For SnO2 (rutile), we look for the biaxial strain in the (001) plane at which the band gap equals 0.956 eV within a tolerance of 0.010 eV. The answer is found by running PBEsol calculations in FLEUR MaX-R8.1 at several settings. The geometries come from an earlier relaxation with LDA and were kept as they were for the present calculations. The settings available for runs are 0, +1, +2 and +3 %, and each run uses exactly one of them.

A first calculation at 0 % returns 1.134 eV. The search began at one end of the settings, where the result turned out too high. Only one direction was left open after that, and the following run, at +1 %, gave 1.040 eV. A linear estimate from the last two runs places the target near +1.9 %, so the next run is made at the nearest available setting, +2 %. It yields 0.953 eV. With 0.953 eV at +2 %, the target is met, after three runs in total.